Which of 10 films that contain oxygen has a work function of 5.98 eV, within 0.10 eV? The work function is calculated with r2SCAN in the unnamed plane-wave code, one candidate at a time. Values of mean nearest-neighbour distance, known from earlier calculations, are as follows for each candidate.

```
candidate          crystal structure                     film  mean nearest-neighbour distance (Å)
Ba2LuCu3O6(101)               P4/mmm                    7.2 Å                               2.0132
ZrO(10-11)                     P-62m                   10.4 Å                               2.1345
TiIrO4(100)                        –   10 Å, O at the surface                               1.9104
Ti2O3(0001)                     R-3c                    9.3 Å                               1.9405
MgZnO2(100)                     Cmmm                   11.6 Å                               1.9119
InCuO2(11-20)                   P3m1                    7.0 Å                               1.9648
ScWO4(010)                      Cmmm                   10.4 Å                               1.9653
Y2CO(10-10)                     R-3m                    4.0 Å                               2.1805
Ba6Pd5Pb4O15(100)                  –  10 Å, Pb at the surface                               2.1870
Sr2FeCuSO3(100)               P4/nmm                    9.6 Å                               2.1494
```

For films that contain oxygen, earlier results suggest that a larger mean nearest-neighbour distance usually comes with a smaller work function, so the choice follows that trend.

We start with Sr2FeCuSO3(100), which gives 3.27 eV. Since the value falls short of the target, we turn to a crystal with a smaller mean nearest-neighbour distance, TiIrO4(100) (1.9104 Å). Its result is 6.00 eV. Since this value is within the tolerance of the target, the crystal is the one sought, found after two runs.